**Target density for Fe4Ni (Fmmm): scan of biaxial strain in the (001) plane**

Sought: the biaxial strain in the (001) plane at which Fe4Ni (Fmmm) has a density of 8.55 g/cm³, within 0.02 g/cm³. Calculations with PBEsol in VASP 6.6.1. Runs are possible only at -2, -1, 0, +1 and +2 %.

First run at 0 % gives 8.65 g/cm³. Current value: too high. Because stretching a crystal usually lowers its density, the search moves to +2 % and obtains 8.45 g/cm³.

By a straight line through the last two runs, the target lies at about +1.0 %. Run at +1 %, the nearest available: 8.55 g/cm³. With 8.55 g/cm³ at +1 %, the target of 8.55 g/cm³ is met after three runs.